Calculations with PBE in GPAW 26.7.0 were used to determine the share of Ga replaced by Al at which NbGa3 (I4/mmm) attains a lattice parameter b of 5.4310 Å, within 0.0020 Å. Within this study, runs can be made at 0, 16.7, 66.7, 83.3 and 100 % and at no other setting.

We started at 83.3 %, which gives 5.4397 Å. The value exceeds the target, and with a single run the direction is unknown. At 16.7 %, a second calculation gives 5.4208 Å. Linear estimation from the last two results places the target near 53 %, so we ran 66.7 %, which yields 5.4299 Å. Since this result is within the tolerance, no further runs were needed. In total, the search took three runs.